Screening point defects in crystals that contain aluminium by change in volume per atom

The question: which of 9 point defects in crystals that contain aluminium has a change in volume per atom of 1.401 %, within 0.100 %? The change in volume per atom is calculated with GFN1-xTB in tblite 0.8.0, one candidate at a time.

Earlier calculations give the distance to the site's neighbours of each candidate. The table lists these values.

```
candidate  crystal structure                      defect  mean distance to neighbours (Å)
Al2Ga5As7                R3m  Zn-doped, cell of 42 atoms                             2.55
Al4GaAsP4                 Cm   S-doped, cell of 30 atoms                             2.42
AlGa4As5                 I-4  Sn-doped, cell of 40 atoms                             2.70
AlGa4As4P                R3m  Sn-doped, cell of 30 atoms                             2.61
Al3Ga4As7                R3m  Bi-doped, cell of 42 atoms                             2.65
Al2InP3                 P3m1  Mg-doped, cell of 24 atoms                             2.50
AlInAsP                 P3m1  Ga-doped, cell of 36 atoms                             2.48
GaAlP2                   R3m                      25% Ge                             2.52
AlGa3AsP3               Amm2  Pb-doped, cell of 32 atoms                             2.76
```

We know something from earlier results. In point defects in crystals that contain aluminium, the change in volume per atom is mostly larger when the distance to the site's neighbours is larger. The search uses this.

1. We start with Mg-doped Al2InP3. The result is -0.795 %.
2. Below the target, so we move to a larger distance to the site's neighbours. Bi-doped Al3Ga4As7 (2.65 Å) yields 3.158 %.
3. Drawing a straight line through the last two results gives about 2.58 Å for the distance to the site's neighbours. Of those left, Sn-doped AlGa4As4P (2.61 Å) is nearest: 2.651 %.
4. The linear estimate from the last two results is a distance to the site's neighbours of about 2.51 Å. Among the remaining candidates, GaAlP2 with 25% Ge is nearest, with 2.52 Å. The result is 1.381 %.

That crystal meets the target of 1.401 %. The search ends after four runs.